This search looks for the strain along [100] under uniaxial stress that brings the volume per atom of SiGeO4 (Cmmm) to 8.71 Å³ within 0.01 Å³, using Quantum ESPRESSO with revPBE+D3(BJ). Calculations are possible at -1.6, -0.8, 0, +0.8 and +1.6 %, and at no other settings.

Our first setting is 0 %, which gives 8.67 Å³. We know that stretching a crystal usually gives it more volume. With the current value too low, the workflow steps to +0.8 % and obtains 8.72 Å³. The result falls within the tolerance, which completes the search. For exactly 8.71 Å³, interpolation between the runs gives a setting of roughly +0.640 %.